The biaxial strain in the (100) plane at which In4Te2SeS (Cm) attains a given mean nearest-neighbour distance

For In4Te2SeS (Cm), the aim is a mean nearest-neighbour distance of 2.8113 Å, within 0.0020 Å, by adjusting the biaxial strain in the (100) plane. Each run is calculated with PET-OMat-S in UPET 0.3.1. No settings other than -2.25, -1.5, -0.75 and 0 % were accessible to the calculations.

The initial run at -0.75 % yields 2.8307 Å. The result is too high, and because stretching a crystal usually moves its atoms apart, the search moves to -1.5 %, where the value is 2.8199 Å. A straight line through the last two runs reaches the target at about -2.10 %. The nearest available setting, -2.25 %, gives 2.8104 Å. This falls within the tolerance, which concludes the search.